**Selecting a crystal from crystals of space group R3 by its band gap**

Which of 9 crystals of space group R3 has a band gap of 2.58 eV, within 0.09 eV? To answer this, the band gap was calculated one candidate at a time using PBEsol in SIESTA. For the structures, I used geometries that had been relaxed earlier with PBE.

Since the mean atomic mass is already available for every candidate, it is given in the following table.

```
candidate    mean atomic mass (u)
AlGaIn2Se6                     80
Co3RuSi3Ge                     54
AlGa4In3O12                    42
MnCdSn2O6                      50
Zr3Si3N8                       34
Si3C3N8                        17
Ga4Ni3Pt                       81
ZnCdSn2O6                      51
Li2ZrMoO6                      30
```

Among crystals of space group R3, previous results suggest that when the mean atomic mass is higher, the band gap is mostly smaller, so this relation was used to select candidates.

Starting with Zr3Si3N8, the band gap comes out as 2.33 eV.

The result is too low, which points to a lower mean atomic mass. The next candidate is therefore Li2ZrMoO6, with a mean atomic mass of 30 u, and it gives 2.55 eV.

This is close enough to the target of 2.58 eV, so this crystal is the one that was sought, found after two runs.